Finding the biaxial strain in the (100) plane that gives AlGa2P3 (Cmc2_1) a chosen minimum direct gap

What biaxial strain in the (100) plane brings the minimum direct gap of AlGa2P3 (Cmc2_1) to 1.74 eV? We accept anything within 0.01 eV and find it with revPBE calculations in SIESTA 5.4.2. The geometry of each crystal comes from an earlier relaxation with PBEsol. The list of possible settings is short: 0, +0.8, +1.6 and +2.4 %. Nothing outside that list can be run.

First we try 0 %. The result is 1.79 eV. Since the first run sat at one end of the range and its value was already too high, there is only one direction left to go. So we move to +0.8 %, which gives 1.77 eV. The direction was right, the step was too small. So we continue to +1.6 % and get 1.74 eV. That falls within the tolerance, so we are done.